To find the strain along [010] under uniaxial stress at which the uniaxial stress of Sc4AlInN6 (C2/m) comes to 3.5 GPa (within 0.4 GPa), I ran PBEsol calculations in VASP. Runs were only possible at -1, -0.5, +0.5 and +1 %, so the answer is limited to those points.

Starting at +0.5 %, the result is 1.8 GPa.

The value so far is too low. Since more stretching needs more tensile stress, the next setting to try is +1 %, which gave 3.5 GPa.

That matches 3.5 GPa within tolerance, so the search is done.